I need the biaxial strain in the (0001) plane at which Mg2PCl (R3m) has a minimum direct gap of 0.286 eV, with a tolerance of 0.004 eV. To find it I ran PBE calculations in VASP at several settings. Runs are available only at -2.4, -1.2, 0, +1.2 and +2.4 %.

At 0 % the result is 0.269 eV. The value is below the target. With only one point I cannot tell which way to move, so I ran a second calculation at +2.4 %, which gives 0.298 eV.

A linear estimate from the last two points puts the target near +1.4 %. I ran the closest setting, +1.2 %, and got 0.287 eV. The result is within tolerance of the target, so no further runs are needed. Total: three runs.